Calculations with tblite at the GFN1-xTB level were used to find the biaxial strain in the (100) plane for which the volume per atom of HfTi7N8 (P2/m) lies within 0.008 Å³ of 9.195 Å³. I could run the calculations only at the following settings: -1.5, -1, -0.5 and 0 %.

I began at -1.5 %, which gave 9.088 Å³.

The last result was too low, and because stretching a crystal usually gives it more volume, the following run used -0.5 %. It returned 9.191 Å³.

This is within the tolerance, so the search ended there after two runs.